Looking for the thickness of a film with (11-20) faces that puts the ionisation energy of CdTe (wurtzite) at 5.546 eV to within 0.006 eV, using SCAN calculations in VASP. The crystal structures were relaxed beforehand with PBEsol. The available settings are limited to 6.9, 9.2, 11.5 and 13.8 Å, and the answer must be sought among these.

At 13.8 Å the first run comes out at 5.531 eV. Since the first run already used an extreme setting and its value was too low, the search can only move one way. 9.2 Å is next and gives 5.608 eV. 9.2 Å and 13.8 Å enclose the target. Trying 11.5 Å, which sits between them, gives 5.547 eV. Close enough to 5.546 eV, so we're done.